**Minimum optical phonon frequency of SiC (P6_3mc) and the biaxial strain in the (0001) plane required for a given value**

This entry determines, by calculations with MEAM in LAMMPS, the biaxial strain in the (0001) plane that brings the minimum optical phonon frequency of SiC (P6_3mc) to 148.81 cm⁻¹ within 4.00 cm⁻¹. The settings open to calculation are restricted to 0, +0.75, +1.5 and +2.25 %.

The first calculation, at 0 %, yields 163.92 cm⁻¹. At the extreme setting used first, the value was too high. This leaves only the settings on one side to be tried. The run at +1.5 % gives 124.34 cm⁻¹. From the last two runs, a linear estimate puts the target at about +0.57 %. At +0.75 %, the nearest setting to this, the result is 147.13 cm⁻¹. This falls within the tolerance of the target, so the search ends.